### A target volume per atom among crystals that contain potassium

Here we have 15 crystals that contain potassium, and we want the one whose volume per atom is 31.0 Å³, give or take 1.0 Å³. The volume per atom of each candidate gets calculated with MACE-MPA-0 in MACE 0.3.16, one after the other.

Each candidate comes with a known mean atomic mass:

| candidate | mean atomic mass (u) |
|---|---|
| K2Pd3Te4 (Fddd) | 100.87 |
| KTaO3 (Fd-3m) | 53.61 |
| KLiBi2O6 (R32) | 56.00 |
| KLaBi (I4/mmm) | 129.00 |
| KScHf2O6 (I-42m) | 53.70 |
| K2NbBr3Cl3 (R3m) | 57.46 |
| KHf2BiO6 (Amm2) | 70.11 |
| KZn9Co2 (P6/mmm) | 62.12 |
| Rb3KSn2I12 (P1) | 114.21 |
| KCaIBr2 (Pmma) | 73.18 |
| KScBr4 (Cmmm) | 67.28 |
| Rb2KCr2AgO8 (P-3m1) | 39.28 |
| KIO4 (F-43m) | 38.33 |
| K3PCl6 (Fm-3m) | 36.10 |
| K3Nb2Ag6PS12 (I222) | 56.92 |

We can lean on earlier results here. For crystals that contain potassium, a higher mean atomic mass mostly comes with a larger volume per atom.

Starting with K3Nb2Ag6PS12, we get a volume per atom of 25.1 Å³.

Below the target. Next is KHf2BiO6, whose mean atomic mass is higher at 70.11 u, giving 14.5 Å³.

That didn't go as expected. With KHf2BiO6 we landed further from the target, so clearly the mean atomic mass isn't all that matters. Since the result was below the target, we moved to a higher mean atomic mass and took Rb3KSn2I12 (114.21 u), which gave 46.0 Å³.

From a straight line through the last two results, we'd want a mean atomic mass around 93.21 u. That points to K2Pd3Te4 (100.87 u), with a result of 30.6 Å³.

So the search is over, since this crystal is the one being looked for.